### Tuning the band gap of GaP (wurtzite) by strain along [1-100] under uniaxial stress

Runs with PBEsol in VASP 6.6.1 are used to find the strain along [1-100] under uniaxial stress at which GaP (wurtzite) reaches a band gap of 1.197 eV. A deviation of up to 0.008 eV is accepted. The runs are limited to 0, +0.5, +1 and +1.5 %.

At +0.5 %, the first run yields 1.246 eV.

The value is above the target. The direction is not yet known, so a second run follows at +1 %. It gives 1.192 eV.

The tolerance is met, so the search ends. It took two runs in total.